In this exercise, the strain along [010] under uniaxial stress is varied until the minimum direct gap of Ga2AsP (Pmn2_1) equals 0.99 eV within 0.01 eV. The values are calculated with PBEsol using VASP 6.6.1. The admissible settings for a run are 0, +0.8, +1.6 and +2.4 %. No other values can be treated.

The calculation at 0 %, our starting point, gives 1.04 eV. The first run was made at the extreme setting, and the value obtained is too high. Only settings on one side remain, so +1.6 % is taken next. It gives 0.94 eV. A linear estimate from the last two results places the target near +0.80 %. We therefore run at +0.8 %, the nearest setting available, and obtain 0.99 eV. At +0.8 % we obtain 0.99 eV, which is within the required tolerance of the target. This concludes the search after three runs.